Which of the crystals that contain tin has the wanted mean nearest-neighbour distance

Our search covers 13 crystals that contain tin. The target is a mean nearest-neighbour distance of 3.1671 Å with a tolerance of 0.0600 Å. Each step is one calculation with r2SCAN in VASP 6.6.1. We start from what is known. The following table lists the mean atomic mass of each candidate.

\begin{tabular}{lrr}
\hline
candidate & structure & mean atomic mass (u) \\
\hline
SnSb & P4/mmm & 120 \\
Si2Ge2SnC & I-4m2 & 55 \\
SiSn3 & R3m & 96 \\
Si3Ge2SnN8 & C2 & 33 \\
SnC5 & P3m1 & 30 \\
BaNaSnBiO6 & F-43m & 58 \\
AuPd2Sn & Heusler & 132 \\
GeSnPb4 & P4/mmm & 170 \\
MgGeSnS3 & P3m1 & 52 \\
Sc2Au2Sn & P4/mbm & 121 \\
NaSn2 & I4/mmm & 87 \\
Si2Sn2SO7 & Cm & 36 \\
SnCN2 & P6\_3/mmc & 40 \\
\hline
\end{tabular}

Among crystals that contain tin, a higher mean atomic mass has mostly gone with a larger mean nearest-neighbour distance in earlier results. This helps us decide which candidate to try.

The search opens with Si3Ge2SnN8, whose mean nearest-neighbour distance turns out to be 1.7680 Å.

Too low. To bring the value up, we move to a higher mean atomic mass. The next candidate is Sc2Au2Sn with 121 u, and it gives 2.8339 Å.

The value is below the target. We therefore choose AuPd2Sn, which has a higher mean atomic mass of 132 u, and obtain 2.7992 Å.

The rule of thumb fails for AuPd2Sn. Its result lies further from the target, so the mean atomic mass does not tell the whole story. We go on. We are below the target, so the next crystal should have a higher mean atomic mass. GeSnPb4 fits, with 170 u, and gives 3.1255 Å.

The result lies within the tolerance, so we have found the crystal we wanted after four runs.